For WMoSe3S (P3m1), we look for the biaxial strain in the (0001) plane that gives a mean nearest-neighbour distance of 2.4832 Å, accepting a deviation of 0.0010 Å. The runs are done with VASP 6.6.1 at the PBE+D3(BJ) level. For this question, only the settings -2, -1, 0, +1 and +2 % are open to us in the runs.

At 0 %, the first calculation gives 2.4897 Å. Known from physics: stretching a crystal usually moves its atoms apart. With the current value too high, the search moves to -2 % and obtains 2.4779 Å. Drawing a straight line through the last two results, we expect the target near -1.1 %. The closest setting we can use is -1 %. It gives 2.4836 Å. The result is within the tolerance, which completes the search. In total we made three runs.